Using PBEsol in VASP 6.6.1, the mean nearest-neighbour distance was computed candidate by candidate to find, among 12 crystals of space group P4/mmm, one at 2.440 Å within 0.030 Å.

The previously known mean atomic mass of the candidates is tabulated below.

```
candidate	mean atomic mass (u)
HfCrFe2	86
SbAs	98
Ba2HfTiO6	60
Rb4NiPtH4	60
Nb5Co4W	88
MnFeCo2	57
NbSbO4	46
HfNiPb5	182
Ti2AlCu	47
Ca2FeSnO6	35
Sr2ScTaO6	50
InAuPd6	119
```

Among crystals of space group P4/mmm, a higher mean atomic mass had mostly gone with a larger mean nearest-neighbour distance in earlier results, and this was used to select the next candidate.

For Ca2FeSnO6, calculated first, the mean nearest-neighbour distance came out as 2.038 Å.

The value lay below the target, and the search moved to a higher mean atomic mass. The candidate HfCrFe2, with a mean atomic mass of 86 u, gave 2.469 Å.

This crystal was therefore identified as the one sought, and the search ended after two runs.